**Pressure and the mean nearest-neighbour distance of Ba2ZrTiO6 (P4/mmm)**

We look for the pressure that brings the mean nearest-neighbour distance of Ba2ZrTiO6 (P4/mmm) to 2.1819 Å (tolerance 0.0020 Å), calculating with PW91 in VASP. Runs are only possible at the settings 0, 2, 4, 6 and 8 GPa.

The first run, at 8 GPa, gives 2.1660 Å. So far the result is too low. It is known that pressure usually brings the atoms closer together, so 6 GPa is the next setting to try. It gives 2.1733 Å.

From a linear estimate the target lies at about 3.6 GPa. Running at the nearest setting, 4 GPa, yields 2.1810 Å. The result lies within the tolerance, and the search ends after three runs.

All runs from this page are collected below in the order they were carried out.

| pressure (GPa) | mean nearest-neighbour distance (Å) |
|---|---|
| 8 | 2.1660 |
| 6 | 2.1733 |
| 4 | 2.1810 |